Target: a mean nearest-neighbour distance of 2.582 Å for SiSn (zinc blende), tolerance 0.005 Å. Variable: biaxial strain in the (111) plane. Calculations: PBEsol in VASP. The accessible settings are limited to -4.5, -3, -1.5 and 0 %.

At 0 %, the first result is 2.596 Å.

Status: too high. Because stretching a crystal usually moves its atoms apart, the search moves to −1.5 %, which yields 2.572 Å. The results for the adjacent settings −1.5 % and 0 % enclose 2.582 Å, yet each lies outside the tolerance. The closest result belongs to −1.5 % and amounts to 2.572 Å. Joining the two results by a straight line gives an estimate of about −0.9 % for the target.